**In3TeSeS (Cm): biaxial strain in the (100) plane required for a given volume per atom**

Task: find the biaxial strain in the (100) plane that brings the volume per atom of In3TeSeS (Cm) to 31.6 Å³ (tolerance 0.1 Å³). Method: PBE+D3(BJ), program: the unnamed code. The set of settings for which results can be obtained is limited to -1, 0, +1 and +2 %.

The first run, at 0 %, gives 30.7 Å³. The current result is too low. It is known that stretching a crystal usually gives it more volume. The search therefore moves to +1 %, which yields 31.1 Å³.

A line through the last two points meets the target at about +2.2 %. The run at +2 %, the nearest setting, yields 31.6 Å³. The tolerance is met, so no further run is needed.